### Finding a target minimum direct gap among crystals of space group P4/mmm

The task is to find which of 16 crystals of space group P4/mmm has a minimum direct gap of 1.13 eV, within 0.20 eV. We calculate the minimum direct gap one candidate at a time with HSE06@PBE in GPAW 26.7.0. The crystal structures come from an earlier relaxation with PBEsol. The mean atomic mass is known beforehand for each candidate:

<table>
<tr><th>candidate</th><th>mean atomic mass (u)</th></tr>
<tr><td>Na4SrSe2I2</td><td>65.7</td></tr>
<tr><td>CsAgF2</td><td>69.7</td></tr>
<tr><td>CaZr2SnO6</td><td>43.7</td></tr>
<tr><td>Ta2AgBiO7</td><td>71.9</td></tr>
<tr><td>MgZnO2</td><td>30.4</td></tr>
<tr><td>Y8Te3SO8</td><td>62.7</td></tr>
<tr><td>Ba2NaTlI6</td><td>126.3</td></tr>
<tr><td>W3MoO12</td><td>52.5</td></tr>
<tr><td>Li2SnPbI6</td><td>110.1</td></tr>
<tr><td>MgCdS2</td><td>50.2</td></tr>
<tr><td>SrCaZr2O6</td><td>40.6</td></tr>
<tr><td>NaInICl</td><td>75.0</td></tr>
<tr><td>Ca3CdO4</td><td>37.1</td></tr>
<tr><td>Na2ClF</td><td>25.1</td></tr>
<tr><td>BaZrAl2O6</td><td>37.9</td></tr>
<tr><td>Ba2NbInO6</td><td>57.8</td></tr>
</table>

Among crystals of space group P4/mmm, those with a higher mean atomic mass mostly have a smaller minimum direct gap, according to earlier results. We use this to choose the next candidate.

We start with Y8Te3SO8, which gives 2.53 eV. To bring the value down, we pick a crystal with a higher mean atomic mass, NaInICl at 75.0 u. It gives 1.25 eV. This crystal meets the target of 1.13 eV, so the search ends after two runs.